We want the biaxial strain in the (0001) plane at which Zn3HgTe2S2 (P3m1) has a density of 5.919 g/cm³, give or take 0.010 g/cm³, and find it with PBEsol in VASP. The runs are restricted to -3, -2, -1 and 0 %. No other settings can be used.

The search begins with a run at -2 %, giving 6.088 g/cm³. So far the result is too high, and we know that stretching a crystal usually lowers its density. That points to 0 % as the next setting. It gives 5.925 g/cm³. That is within the tolerance, and the search is complete.